For CaTe (rock salt), the pressure is sought at which the band gap equals 2.55 eV to within 0.03 eV. The runs use G0W0@PBE in VASP. Relaxation of the crystal structures had been done with PBEsol before the present calculations. Calculations can be done at 0, 2, 4, 6 and 8 GPa and at no other setting.

At 0 GPa, the first run gives 2.76 eV.

A value that is too high at the outermost setting leaves a single direction open. The search therefore continues with 2 GPa and obtains 2.57 eV.

With this value the target of 2.55 eV is met, and no further run is needed.